Which strain along [100] under uniaxial stress brings the uniaxial stress of Ni2WMo2 (C2/m) to −3.0 GPa, within 0.6 GPa? PBE calculations in VASP 6.6.1 are made at several settings to find out. Runs are available only at -2, -1, +1 and +2 %.

The search starts at +2 %, which gives 5.7 GPa. It is known that more stretching needs more tensile stress. The value so far being too high, +1 % was chosen next and gave 3.0 GPa. A linear estimate points to roughly −1.2 %, so the next run is at the nearest setting, −1 %. It gives −3.4 GPa. The value is close enough to the target, so no further run is needed. The search took three runs.

Below, each run appears in the order in which it was made.

| strain (%) | uniaxial stress (GPa) |
|---|---|
| 2 | 5.7 |
| 1 | 3.0 |
| −1 | −3.4 |